**Matching the maximum zone-centre phonon frequency without LO shift of WMo (Cmmm) to a target value through the strain along [001] under uniaxial stress**

At which strain along [001] under uniaxial stress does the maximum zone-centre phonon frequency without LO shift of WMo (Cmmm) come to 240.30 cm⁻¹, within 0.70 cm⁻¹? This is determined with PBE in SIESTA. No settings other than 0, +0.5, +1 and +1.5 % were considered in the runs.

A first run at 0 % gives 245.28 cm⁻¹. Since the value at the extreme setting was already too high, the search is limited to the settings on one side. +1 % is tried next and gives 235.39 cm⁻¹. From the last two runs, a straight line suggests about +0.50 %. The closest setting available is +0.5 %, which yields 240.31 cm⁻¹. The target of 240.30 cm⁻¹ is met within the tolerance, and the search is stopped.